The aim is the share of S replaced by Se at which HfS2 (single layer) has a band gap of 0.67 eV, within 0.01 eV. Runs with PBE in VASP 6.6.1 are used to find it. Runs are available only at 0, 25, 50, 75 and 100 %.

A first calculation at 75 % yields 0.65 eV. With the result too low and only one run so far, a second is made at 100 %: 0.63 eV. A straight line through the last two runs reaches the target at about 50 %. The nearest available setting, 50 %, gives 0.68 eV. The value is close enough to the target, so no further run is needed. The search took three runs.